**A search among crystals that contain tungsten for a chosen density**

Using PBEsol in Quantum ESPRESSO, I calculated the density for one candidate at a time, to find which of 10 crystals that contain tungsten reaches 7.68 g/cm³ within 0.30 g/cm³.

The mean atomic mass is already known for every candidate and is listed below:

```
candidate  structure  mean atomic mass (u)
HfCoW           Fmmm                140.42
TiWO4         P2_1/c                 49.28
TaNbW2Mo2       Amm2                138.91
TiWSi4          Cmme                 57.34
Ta2WMoCN          Pm                111.28
Hf3WC4         Pm-3m                 95.92
TiWO4           Cmmm                 49.28
AgW3            Cmmm                164.85
WMo3N4         P-6m2                 65.96
HfWN2         P4/mmm                 97.59
```

Earlier results for crystals that contain tungsten show that those with a higher mean atomic mass mostly have a higher density. I used this to guide the choice of candidates. For TaNbW2Mo2, the first candidate, the result was 14.37 g/cm³. That is too high, so I took a crystal with a lower mean atomic mass next: WMo3N4, with a mean atomic mass of 65.96 u. It gave 11.12 g/cm³. As the value was too high, I moved to TiWO4 (P2_1/c), whose mean atomic mass of 49.28 u is lower. It gave 7.57 g/cm³. This crystal is therefore the one sought, found after three runs.